### Target Debye temperature within crystals that contain boron

This search covers 15 crystals that contain boron. It seeks a Debye temperature of 749.1 K (tolerance 20.0 K) and calculates it with PET-MAD-S 1.6 in UPET 0.3.1 for one candidate at a time. Already available for all candidates is the mean atomic mass:

\begin{tabular}{lr}
\hline
candidate & mean atomic mass (u) \\
\hline
InBSbAs (R3m) & 80.58 \\
NbVBC (P3m1) & 41.67 \\
AlB5P5N (P31m) & 20.83 \\
BSi2As (I-42d) & 35.48 \\
AlGaW2B2 (Amm2) & 81.00 \\
Al3GaB2P6 (Cm) & 29.84 \\
Mg6Al3BS12 (Pm) & 28.29 \\
GaBAsP (P3m1) & 46.61 \\
B4Sb2AsP (P3m1) & 49.08 \\
GaBP2 (Cm) & 35.62 \\
GaB2P3 (P3m1) & 30.71 \\
ZrAlB4 (Pmmm) & 26.91 \\
GaBP2 (R3m) & 35.62 \\
In2BAsP2 (Cm) & 62.89 \\
AgBO2 (I-42d) & 37.67 \\
\hline
\end{tabular}

Guide for crystals that contain boron, from earlier results: a higher mean atomic mass mostly comes with a lower Debye temperature.

BSi2As is run first and yields 596.2 K. That is too low, so a crystal with a lower mean atomic mass is next: ZrAlB4, at 26.91 u. It gives 744.7 K. This crystal is the one looked for, found after two runs.